**Finding the pressure at which ReTeS (P-6m2) reaches a target volume per atom**

The aim here is to find the pressure at which the volume per atom of ReTeS (P-6m2) equals 18.2 Å³ to within 0.1 Å³. The calculations use PBE+D3(BJ) as implemented in GPAW. Calculations are available only at 0, 2, 4, 6 and 8 GPa.

Beginning at 2 GPa, the calculation returns 19.2 Å³.

It is known that pressure lowers the volume per atom. Given a result that is too high, the search continued with 6 GPa, which gave 18.2 Å³. The result is close enough to 18.2 Å³ to lie within the tolerance, so the search stops here.